Question: which of 12 arsenic-doped crystals has a maximum gap near the Fermi level of 1.261 eV, within 0.070 eV? The maximum gap near the Fermi level is calculated for one candidate at a time with LDA in VASP. Change in volume per atom of each candidate, from earlier calculations:

```
candidate,crystal structure,defect,change in volume (%)
WSe2,P6_3/mmc,"As-doped, −0.5% biaxial strain in the (0001) plane, cell of 24 atoms",-1.56
Si2Ge,P3m1,"As-doped, cell of 36 atoms",0.27
Al2Ga2SbP3,R3m,"As-doped, cell of 32 atoms",-1.59
CeOs4P12,Im-3,"As-doped, cell of 34 atoms",0.73
AlN,wurtzite,"As-doped, cell of 36 atoms",4.77
Al2CS,R3m,"As-doped, −2% biaxial strain in the (0001) plane, cell of 28 atoms",1.31
Mg3P2,Ia-3,"As-doped, cell of 40 atoms",0.55
HfSiC2,R3m,"As-doped, cell of 28 atoms",3.71
Zn8SeS7,P3m1,"As-doped, cell of 48 atoms",0.48
Y2O3,R-3c,"As-doped, cell of 30 atoms",6.42
Zn4CdSe2S3,R3m,"As-doped, cell of 30 atoms",-0.28
MgS,rock salt,"As-doped, cell of 32 atoms",1.29
```

For arsenic-doped crystals, change in volume per atom and maximum gap near the Fermi level have mostly risen together in earlier results: a larger change in volume per atom, a larger maximum gap near the Fermi level. Candidates are picked accordingly.

Starting with As-doped Y2O3, the maximum gap near the Fermi level comes out as 1.875 eV. Since the value is above the target, As-doped AlN follows, with its smaller change in volume per atom of 4.77 %. It gives 2.840 eV. The result for As-doped AlN moved away from the target, against the rule of thumb. The change in volume per atom is not all that counts. A smaller change in volume per atom should lower the result. Candidate As-doped Si2Ge (0.27 %) gives 0.220 eV. Straight-line estimate: change in volume per atom 2.06 %. Next: As-doped Al2CS, at 1.31 %. Result 0.596 eV. A straight line through the last two results puts the target at a change in volume per atom of about 3.15 %. Nearest among those left: As-doped HfSiC2 (3.71 %), giving 1.230 eV. That matches the target within tolerance. The search ends with this crystal.